Selecting a crystal from the crystals of space group Pmm2 that contain nitrogen by its maximum zone-centre phonon frequency without LO shift

Calculations with SevenNet 0.13.0 at the SevenNet-l3i5 level were carried out candidate by candidate to find which of 12 crystals of space group Pmm2 that contain nitrogen has a maximum zone-centre phonon frequency without LO shift of 656.8 cm⁻¹ within 20.0 cm⁻¹. Earlier calculations provide the mean nearest-neighbour distance for every candidate, as summarized below.

| candidate | mean nearest-neighbour distance (Å) |
|---|---|
| TiNbN2 | 2.191 |
| VWN2 | 2.123 |
| TiVN2 | 2.082 |
| VWCN | 2.135 |
| Sn2TeN | 2.631 |
| TiMoN2 | 2.160 |
| RuWCN | 2.143 |
| Hf2TiCrN4 | 2.139 |
| WMoN2 | 2.195 |
| Zr2TeN | 2.544 |
| Zr2HfAlN4 | 2.170 |
| ZrTaNb2N4 | 2.216 |

Earlier results for crystals of space group Pmm2 that contain nitrogen show that those with a larger mean nearest-neighbour distance mostly have a lower maximum zone-centre phonon frequency without LO shift. This guides the choice among the candidates.

The search starts with TiMoN2, which yields a maximum zone-centre phonon frequency without LO shift of 571.0 cm⁻¹.

As the result is too low, TiVN2 was taken next because of its smaller mean nearest-neighbour distance, 2.082 Å, and it gives 653.3 cm⁻¹.

The search therefore ends with this crystal, which is the one that was sought.